**Finding the strain along [110] under uniaxial stress that sets the volume per atom of BaF2 (fluorite)**

This search looks for the strain along [110] under uniaxial stress at which the volume per atom of BaF2 (fluorite) comes to 19.351 Å³, within 0.020 Å³. Each run uses PET-OMAD-S in UPET. Only the values -1.5, 0, +1.5 and +3 % can be sampled in the calculations.

The search begins at 0 %, which gives 19.450 Å³. The value is too high at this point. We moved to −1.5 %, since stretching a crystal usually gives it more volume. The new value is 19.361 Å³. This meets the target of 19.351 Å³ within the tolerance. The search ends.